The question is which of 11 films that contain germanium has an ionisation energy of 4.216 eV, within 0.040 eV. The ionisation energy is calculated with r2SCAN in GPAW 26.7.0, one candidate at a time. All structures were first relaxed with PBEsol, and the properties were then calculated on those geometries.

Earlier calculations give the band gap of each candidate, as listed in the table below.

```
candidate       crystal structure                              film  band gap (eV)
SnGeSiC(11-20)               P3m1                             7.4 Å           0.47
SiGe3(100)                  P-4m2                  13.9 Å, H-capped           1.07
CdGeAs2(110)                I-42d                            12.6 Å           0.80
Si5Ge(100)                  I-4m2                   3.9 Å, H-capped           2.36
Si2GeC(100)                Pmn2_1                            10.1 Å           0.38
TiNiGe(110)                     –            8 Å, Ge at the surface           0.17
Si3GeH(010)                     –  13 Å, H-capped, H at the surface           0.81
Ge5Sn(010)                   Imm2                  18.5 Å, H-capped           0.39
SiGeSn2(11-20)                R3m                   4.3 Å, H-capped           2.02
SiGe(11-20)              wurtzite                   5.8 Å, H-capped           2.46
SiGe3Sn2(100)                Imm2                   4.2 Å, H-capped           1.37
```

Among films that contain germanium, a larger band gap has generally gone together with a higher ionisation energy in earlier results, which helps to decide which candidate to try.

Starting with SiGe(11-20), the calculation gives 5.267 eV. To bring the result down, a crystal with a smaller band gap is needed, and TiNiGe(110), with a band gap of 0.17 eV, gives 4.224 eV. This meets the target of 4.216 eV within the tolerance, so this crystal is the match, after two runs.